We wanted to find the biaxial strain in the (0001) plane at which SnSb2Te2Se2 (R-3m) had a mean nearest-neighbour distance of 2.9480 Å, give or take 0.0010 Å. For that we ran PBEsol in VASP. Only the settings -1.6, -0.8, 0, +0.8 and +1.6 % are admissible for the calculations.

To begin with we ran at 0 %, and the result was 2.9549 Å. Since stretching a crystal usually moves its atoms apart, and our value was too high, we went to -1.6 % next. It came out at 2.9436 Å.

From the last two runs, a linear estimate gave about -0.98 %. We could not run exactly there, so we took -0.8 % and got 2.9484 Å. This was close enough to 2.9480 Å, so no further runs were needed.

All of the runs from above are collected in the table below, first to last.

| strain (%) | mean nearest-neighbour distance (Å) |
|---|---|
| 0 | 2.9549 |
| -1.6 | 2.9436 |
| -0.8 | 2.9484 |